Which of 15 crystals of four elements reaches an effective electron mass of 1.15 mₑ, within 0.04 mₑ? To answer this, the effective electron mass is calculated with PBEsol in CP2K 2026.2, one candidate after another. Previous calculations supply the band gap of all candidates considered here, which are listed in the following table.

| candidate | band gap (eV) |
|---|---|
| ScGa2In3N6 (C2/m) | 0.999 |
| Ta2SbAsO8 (P1) | 2.401 |
| Cs2TaNbO6 (Fm-3m) | 1.471 |
| Y3GeN3O2 (Fmm2) | 2.226 |
| TaNbV2O10 (P1) | 1.632 |
| KLaSn2O6 (Pmm2) | 0.898 |
| Ca2TaAlO6 (I4/m) | 4.087 |
| Ba2TiPbO6 (P4mm) | 1.206 |
| HfGe2SnO8 (Cmm2) | 1.403 |
| Zn2PHO5 (P-1) | 3.150 |
| Li2TlBiCl6 (Fm-3m) | 1.387 |
| Rb2TlBiCl6 (Fm-3m) | 1.692 |
| Mg2GeSnAs4 (I-4) | 0.392 |
| Pt2Sn2SeS7 (Cm) | 0.659 |
| Li2TaNbO6 (R-3) | 2.841 |

Earlier results for crystals of four elements show that those with a larger band gap mostly have a larger effective electron mass, and this trend guides the choice of candidates.

The first crystal calculated is Rb2TlBiCl6, which gives 0.26 mₑ. With the value too low, the next choice is Zn2PHO5, which has a larger band gap of 3.150 eV and gives 0.40 mₑ. Because the value is below the target, Ca2TaAlO6 is tried next, since its band gap of 4.087 eV is larger. It returns 1.13 mₑ. This crystal thus meets the target of 1.15 mₑ, which concludes the search.